### Locating a specified formation energy among crystals that contain zinc

The search covers 10 crystals that contain zinc. Target: a formation energy of -1.5400 eV/atom, tolerance 0.0400 eV/atom. Each candidate is calculated separately with PBE in CP2K 2026.2.

Candidate mean nearest-neighbour distances from earlier calculations are tabulated below.

```
candidate            mean nearest-neighbour distance (Å)
ZnWO3 (R-3c)                                        2.02
ZrZn2Cu4GeS8 (Amm2)                                 2.33
Zn7Te5Se2 (R3m)                                     2.60
MgZn2Cd2Te5 (C2/m)                                  2.91
ZnRe2 (I4/mmm)                                      2.63
ZnCd2HgSe4 (P3m1)                                   2.62
Mg3ZnS4 (P-6m2)                                     2.47
ZnGeAs2 (I-42d)                                     2.49
Zn3SnO4 (Cm)                                        2.03
ZnCd2S3 (P3m1)                                      2.46
```

For crystals that contain zinc, earlier results show that those with a larger mean nearest-neighbour distance mostly have a higher formation energy. The next candidate is chosen on this basis.

Candidate 1: ZnCd2S3. Result: -0.7088 eV/atom. Since the value exceeds the target, ZnWO3 is chosen next for its smaller mean nearest-neighbour distance of 2.02 Å. Result: -1.5310 eV/atom. This is the crystal sought, and the search ends.